Search for a target Grüneisen parameter among crystals of space group I-42m that contain arsenic

Among 9 crystals of space group I-42m that contain arsenic, a crystal with a Grüneisen parameter of 1.39, within 0.03, was sought by calculating the Grüneisen parameter of one candidate after another with PBEsol in VASP 6.6.1.

The candidates and their shear modulus, as known from earlier calculations, are set out below.

\begin{tabular}{lr}
\hline
candidate & shear modulus (GPa) \\
\hline
Na4MgZn3As4 & 23.9 \\
GaAl3As4 & 40.2 \\
In4AsP3 & 30.8 \\
AlGa2InAs4 & 37.1 \\
In4SbAs3 & 24.6 \\
Ga4SbAs3 & 39.4 \\
Na4Mg3ZnAs4 & 22.0 \\
AlIn3As4 & 29.5 \\
Al4SbAs3 & 36.1 \\
\hline
\end{tabular}

For crystals of space group I-42m that contain arsenic, earlier calculations indicate that the Grüneisen parameter is mostly smaller where the shear modulus is higher. The search made use of this. For AlGa2InAs4, the first crystal calculated, the Grüneisen parameter is 0.62. Since the value falls short of the target, the next candidate is Na4Mg3ZnAs4, whose shear modulus is lower at 22.0 GPa. Its result is 1.38. This crystal is therefore the one that was sought, and the search ended there.